### Search over strain along [001] under uniaxial stress for a wanted density of Y2Ga8Co (P4/mmm)

It was to be found at which strain along [001] under uniaxial stress the density of Y2Ga8Co (P4/mmm) comes to 6.63 g/cm³, within 0.01 g/cm³. For this, calculations were run with PBE in the unnamed plane-wave code. Calculations are restricted to the settings -2, -1, 0, +1 and +2 %, and no others can be run.

The first run, at -1 %, gave 6.60 g/cm³.

Because the result so far was too low and stretching a crystal usually lowers its density, -2 % was chosen next. It gave 6.63 g/cm³.

This lies within the tolerance, and the search was stopped after two runs.